**Screening crystals that contain iron by net spin moment per atom**

The question is which of 11 crystals that contain iron has a net spin moment per atom of 1.833 μB, within 0.070 μB. We calculate the net spin moment per atom one candidate at a time, with LDA in Quantum ESPRESSO. The structures used here were not relaxed with the same method. They had been relaxed earlier with PBEsol.

For each candidate the density of states near the Fermi level is known from earlier calculations, and the values are as follows.

```json
[
  {"candidate": "FeNiPd", "structure": "Imm2", "DOS within 0.2 eV of the Fermi level (states/eV per atom)": 0.752},
  {"candidate": "Fe2Ni", "structure": "CdI2 type", "DOS within 0.2 eV of the Fermi level (states/eV per atom)": 1.416},
  {"candidate": "FeCoNi", "structure": "P3m1", "DOS within 0.2 eV of the Fermi level (states/eV per atom)": 1.279},
  {"candidate": "FeNi2Sb", "structure": "Heusler", "DOS within 0.2 eV of the Fermi level (states/eV per atom)": 1.233},
  {"candidate": "FeF2", "structure": "rutile", "DOS within 0.2 eV of the Fermi level (states/eV per atom)": 0.616},
  {"candidate": "NbFeCoSi", "structure": "F-43m", "DOS within 0.2 eV of the Fermi level (states/eV per atom)": 0.395},
  {"candidate": "FePdB2", "structure": "Imma", "DOS within 0.2 eV of the Fermi level (states/eV per atom)": 0.559},
  {"candidate": "Fe3Co2Ni", "structure": "P4/mmm", "DOS within 0.2 eV of the Fermi level (states/eV per atom)": 1.091},
  {"candidate": "Fe2Ni3Pd2Pt", "structure": "Pmm2", "DOS within 0.2 eV of the Fermi level (states/eV per atom)": 0.859},
  {"candidate": "MnFe3", "structure": "R-3m", "DOS within 0.2 eV of the Fermi level (states/eV per atom)": 1.254},
  {"candidate": "La2AlFeO6", "structure": "Fm-3m", "DOS within 0.2 eV of the Fermi level (states/eV per atom)": 0.446}
]
```

Earlier results for crystals that contain iron show that those with a higher density of states near the Fermi level mostly have a larger net spin moment per atom, and this guides the choice.

The first candidate is FeNi2Sb, and its net spin moment per atom comes out as 0.783 μB. The value falls short, so we go to Fe2Ni, whose density of states near the Fermi level of 1.416 states/eV per atom is higher. We obtain 1.843 μB. That settles it: Fe2Ni, at 1.843 μB, meets the target after two runs.